The question was at which pressure the elastic constant C33 of CaMg2Sb2 (P-3m1) came to 70.4 GPa, within 2.0 GPa. This was answered by PBEsol calculations in VASP. Only the settings 0, 2, 4, 6 and 8 GPa were available for runs.

The series began at 6 GPa, with a result of 94.8 GPa. Since the value was too high and one run gave no direction, the next run was placed at 8 GPa. Result: 102.4 GPa. The last two results, joined by a straight line, put the target near -0.4 GPa. The next run was at 0 GPa, the closest available, and gave 69.1 GPa. This result was close enough to the target of 70.4 GPa, within the tolerance, and the search was finished.